Biaxial strain in the (0001) plane required for a given in-plane stress of Al2InN3 (P3m1)

At what biaxial strain in the (0001) plane does Al2InN3 (P3m1) have an in-plane stress of -13.64 GPa, within 1.00 GPa? Calculations with PET-MAD-S 1.6 in UPET answer this. Runs exist for -3, -1.5, +1.5 and +3 % only.

A first calculation at +3 % returns 10.78 GPa. So far the result is too high, and more stretching needs more tensile stress. The search therefore moves to +1.5 %, which gives 5.66 GPa.

A straight line through the last two runs reaches the target at about -4.2 %. The nearest available setting is -3 %, which gives -12.98 GPa. The search is complete after three runs, since the result lies within the tolerance.